Search among crystals of space group R32 that contain nitrogen for a target lattice parameter a

A search was made among 10 crystals of space group R32 that contain nitrogen for a lattice parameter a of 4.959 Å, within 0.040 Å, with each candidate calculated in turn using LDA in SIESTA 5.4.2. The table below gives the known mean atomic mass of each candidate.

```
candidate  mean atomic mass (u)
Ta2VN3                       76
ScAl5N6                      22
InBN2                        38
VMo2N3                       47
VW2N3                        77
Al5BN6                       19
Al5InN6                      28
YAl5N6                       26
ScBN2                        21
Ta3CN2                       97
```

In earlier results for crystals of space group R32 that contain nitrogen, crystals whose mean atomic mass was higher mostly had a smaller lattice parameter a. Candidates were chosen with this in mind.

The first candidate was ScAl5N6, whose lattice parameter a came out as 5.793 Å. To lower the result, a candidate with a higher mean atomic mass was selected, namely VW2N3 (77 u). It gave 4.854 Å. A linear estimate based on the last two results gave a mean atomic mass of about 71 u. The candidate Ta2VN3, with 76 u, was closest and resulted in 4.935 Å. This result identified the crystal that had been sought, after three runs.